Which of 10 crystals of four elements has a formation energy of -1.652 eV/atom, within 0.050 eV/atom? The formation energy is calculated with PBEsol in Quantum ESPRESSO, one candidate at a time. The known mean atomic mass of the candidates is as follows.

```
candidate	structure	mean atomic mass (u)
KGaSeO	Pmm2	50.95
Y3AlCdS7	P6_3	52.54
HfTi6C2N5	R3m	39.98
MnNi2Pd3Ge3	Amm2	78.83
BaFe2AsP	I4mm	70.98
TaNb5As2P4	Imm2	76.60
LiAgCO3	P1	29.14
CdHgTeSe	R3m	129.89
Cd6TeSe3S2	P31m	91.92
Sc2BiBrO4	P4/mmm	55.35
```

Earlier results for crystals of four elements show that those with a higher mean atomic mass mostly have a higher formation energy. This trend guides the choice of candidates.

A first calculation for Cd6TeSe3S2 gives -0.542 eV/atom.

The value is too high, so we turn to HfTi6C2N5, whose mean atomic mass is lower at 39.98 u. Its result is -1.659 eV/atom.

This crystal satisfies the tolerance and is the one looked for, and the search concludes after two runs.